Pt2Si (I4/mmm): finding the biaxial strain in the (001) plane that gives a chosen strain normal to the plane

At which biaxial strain in the (001) plane does the strain normal to the plane of Pt2Si (I4/mmm) come to -0.60 %, within 0.10 %? I answered this with PBEsol calculations in VASP 6.6.1. The available settings are -1, -0.5, +0.5 and +1 %. No runs are possible between or beyond these values.

The search began at -0.5 %, with a result of 0.64 %. At this point the result was too high. It is known that a crystal that is stretched in a plane usually gets thinner across it, and that told me which side to search on. The next setting was +1 %, with a result of -1.33 %.

A straight line through the last two runs reaches the target at about +0.44 %. The nearest setting available is +0.5 %, and it gave -0.65 %. Since this lies within the tolerance, no further runs were needed. The search took three runs in total.

Here is the complete list of runs, in the sequence in which I made them:

```
strain (%),normal strain (%)
-0.5,0.64
1,-1.33
0.5,-0.65
```